At what biaxial strain in the (0001) plane does the maximum zone-centre phonon frequency without LO shift of TiMoN2 (P6_3/mmc) reach 623.0 cm⁻¹, to within 1.0 cm⁻¹? This question is addressed here by calculations with PBE in the unnamed code. The set of settings at which calculations were possible is limited to -3, -2, -1 and 0 %.

The starting point is 0 %, for which the calculation returns 596.0 cm⁻¹. A value that is too low at an extreme setting leaves only one direction open. Accordingly, -2 % was examined next, and it gave 613.2 cm⁻¹. A linear estimate from the last two runs places the target near -3.1 %. The closest setting that can be used is -3 %, and there the value is 622.9 cm⁻¹. This value meets the target of 623.0 cm⁻¹ within the tolerance, so no further runs are required.